Screening crystals of four elements for a target volume per atom

Among 12 crystals of four elements, a crystal with a volume per atom of 25.39 Å³, within 0.50 Å³, is sought. Each candidate is calculated in turn with LDA using SIESTA. Each candidate is listed below with its mean atomic mass, which is already known.

```
candidate   structure  mean atomic mass (u)
BaNaZr2O6      P4/mmm                    44
Cd2SnPb2S5        R3m                    92
NbMo3Se4S4         Pm                    69
Ti2W2CN         I-4m2                    82
Sr2HfRuO6      P4/mcc                    55
Ti4WC2N3          R3m                    44
MgIn4CdSe8      F-43m                    88
Ga3InSe3S        P3m1                    74
AuPdSn6Bi2         P2                   143
ZrHf2PtS8         P-1                    75
W2Sn2Se7S          Pm                    99
Zn2GeSnP4         I-4                    56
```

Earlier results for crystals of four elements show that a higher mean atomic mass mostly comes with a larger volume per atom. This trend guides the choice of candidates.

Candidate 1 is Ti4WC2N3, and the result is 9.49 Å³. The value lies below the target, so AuPdSn6Bi2, whose mean atomic mass is higher at 143 u, is calculated next. It gives 24.91 Å³. This lies inside the tolerance, which identifies this crystal as the one sought.